Screening crystals of three elements for a given band gap

Using VASP 6.6.1 with LAK, we calculate the band gap of 12 crystals of three elements one at a time, until one reaches 4.699 eV within 0.200 eV. The crystal structures were not relaxed with the same method. That step had already been done with PBEsol.

Each candidate comes with a known mean atomic mass, listed here.

```
candidate  structure  mean atomic mass (u)
HfTa3O8         Cmmm                 70.78
MnZnS2            Cm                 46.11
LiTeH         Pmc2_1                 45.18
Ni2Cu3Ag          Pm                 69.32
ScAl3O6           R3                 22.19
YInN2           Cmmm                 57.94
Al7BN8          P3m1                 19.48
Co2NiRu         P3m1                 69.41
MoSiGe          I4mm                 65.55
Ca2CoAg       P4/mmm                 61.74
Pb2TeS          R-3m                143.51
ScBiO3           R32                 60.39
```

In earlier results for crystals of three elements, crystals whose mean atomic mass is higher mostly have a band gap that is smaller. This gives us a reasonable order in which to try the candidates. Our starting candidate is MnZnS2. Its band gap turns out to be 2.527 eV. That lies below the target, so we look for a lower mean atomic mass. The choice is Al7BN8, whose mean atomic mass is 19.48 u, and the result is 4.764 eV. The result lies within the tolerance, which makes this the crystal sought. No further candidates need to be checked.